Using LAMMPS with Stillinger-Weber, I searched for the biaxial strain in the (001) plane at which the mean nearest-neighbour distance of Zn3HgTe2Se2 (Pmm2) comes to 2.5453 Å, within 0.0008 Å. The settings we could run are -1, -0.5, 0, +0.5 and +1 %. Nothing in between was computed.

Starting point 0 %, result 2.5418 Å.

The value so far is too low. Since stretching a crystal usually moves its atoms apart, the next run goes to +1 %, which gives 2.5499 Å.

The last two runs, joined by a straight line, hit the target at roughly +0.43 %. +0.5 % is the nearest setting I can use, and it gives 2.5458 Å.

Close enough to the target of 2.5453 Å. Done after three runs.